At which strain along [1-100] under uniaxial stress does the band gap of Zn2Cd2SeS3 (P3m1) come to 1.589 eV, within 0.005 eV? We settle this by calculations with HSE06@PBE in GPAW. These calculations start from structures previously relaxed with PBEsol. Calculations are available only at the following settings: 0, +1.2, +2.4 and +3.6 %.

We begin at 0 % and obtain 1.652 eV. Starting at the limit of the range, the first run gave too high a value. The remaining settings all lie on one side of it. Of these, +2.4 % comes next. Its run gives 1.587 eV. With that, the target is met within the tolerance, and the search ends.